## A crystal with a set volume per atom among crystals of space group I4/mcm

Target: a volume per atom of 16.9 Å³, within 0.9 Å³. Candidates: 12 crystals of space group I4/mcm. Method: PBE in GPAW, one candidate per run.

The mean atomic mass is already known for every candidate:

<table>
<tr><th>candidate</th><th>mean atomic mass (u)</th></tr>
<tr><td>KInF4</td><td>38.32</td></tr>
<tr><td>RbInTe2</td><td>113.87</td></tr>
<tr><td>InTlTe2</td><td>143.60</td></tr>
<tr><td>TlSe</td><td>141.68</td></tr>
<tr><td>CaB2C2</td><td>17.14</td></tr>
<tr><td>AgAs2</td><td>85.90</td></tr>
<tr><td>LuAlO3</td><td>49.99</td></tr>
<tr><td>ZnGa2</td><td>68.28</td></tr>
<tr><td>Hf2Ga</td><td>142.23</td></tr>
<tr><td>Ga2Pd</td><td>81.96</td></tr>
<tr><td>Ga2Pt</td><td>111.51</td></tr>
<tr><td>MgPbSe2</td><td>97.36</td></tr>
</table>

Among crystals of space group I4/mcm, earlier results link a higher mean atomic mass to a larger volume per atom in most cases. The search uses this.

The search starts with LuAlO3, which gives 10.2 Å³. Below the target. Next is Ga2Pd, whose mean atomic mass is higher at 81.96 u, giving 16.9 Å³. This crystal is the one sought, and the search ends.